Locating a wanted mean nearest-neighbour distance among crystals that contain oxygen

Here the question is which of 9 crystals that contain oxygen reaches a mean nearest-neighbour distance of 2.12 Å, within 0.01 Å. We answer it by calculating one candidate after another with PET-OMat-S in UPET.

Each candidate's mean atomic mass is known in advance, as the following table shows.

| candidate | structure | mean atomic mass (u) |
|---|---|---|
| Ga2CuAuO4 | P-6m2 | 57.99 |
| TaBiO4 | P-4m2 | 75.65 |
| Na6WSiO8 | P2 | 29.87 |
| CsMo2BiO8 | P-3m1 | 55.15 |
| RuSbO3 | P4mm | 54.17 |
| LiO2 | Pnnm | 12.98 |
| NiMoPb2O6 | Fm-3m | 66.50 |
| Mg2WGeO6 | R3 | 40.11 |
| La2Ta2O9 | C2/m | 60.29 |

The choice follows a trend from earlier results for crystals that contain oxygen: those with a higher mean atomic mass mostly have a larger mean nearest-neighbour distance.

The search starts with TaBiO4, whose mean nearest-neighbour distance comes out at 2.14 Å. That is too high, so the next candidate has a lower mean atomic mass: NiMoPb2O6, at 66.50 u. It gives 2.12 Å. The search therefore ends with this crystal, after two runs.